Calculations with PBE in VASP 6.6.1 were used to locate the pressure at which the mean nearest-neighbour distance of Cs2BaZrS4 (P-3m1) came to 2.9849 Å, within 0.0020 Å. Only the settings 0, 0.5, 1 and 2 GPa were available for the calculations.

We started at 0 GPa and obtained 3.0020 Å. It is known that pressure usually brings the atoms closer together. As the current value was too high, 1 GPa was tried next and yielded 2.9842 Å. This value fell within the tolerance, so the search was concluded after two runs.